Which of these 16 crystals that contain oxygen has a refractive index of 1.69? We accept anything within 0.03 and check candidates one by one with PBEsol calculations in VASP.

Here is the band gap for each candidate, known from earlier calculations:

| candidate | structure | band gap (eV) |
|---|---|---|
| Li2TeO4 | Cmcm | 2.018 |
| LiTa2HO6 | R3 | 3.495 |
| V2Cd2O7 | Fd-3m | 1.454 |
| Cs2TaNbO6 | Pmm2 | 1.892 |
| CaMoPb2O6 | Fm-3m | 1.726 |
| BeSeO4 | I-4 | 4.116 |
| KNaNb2O6 | R3m | 2.160 |
| MgV2O6 | Amm2 | 1.879 |
| SrSn2PbO6 | P4/mmm | 1.364 |
| Lu2VPO8 | I-4m2 | 3.060 |
| ScAgO2 | R-3m | 2.192 |
| CsCdP3O6 | R3 | 3.149 |
| Ge3SnO8 | P2 | 1.615 |
| BaTiSO2 | Pmm2 | 1.379 |
| Mg4ZnCdO6 | P-3m1 | 2.189 |
| AgCNO | R3m | 1.698 |

Earlier results for crystals that contain oxygen show that those with a larger band gap mostly have a lower refractive index, and we use this to guide the choice.

First up is Lu2VPO8, with a refractive index of 1.99.

The result exceeds the target. The next choice, LiTa2HO6, has a larger band gap of 3.495 eV and gives 2.16.

LiTa2HO6 doesn't follow the rule of thumb, since its result lies further from the target. So there is more to it than the band gap. Since the value was above the target, BeSeO4 was tried next, with a larger band gap of 4.116 eV. The result was 1.68.

That matches the target of 1.69, and we can stop after three runs.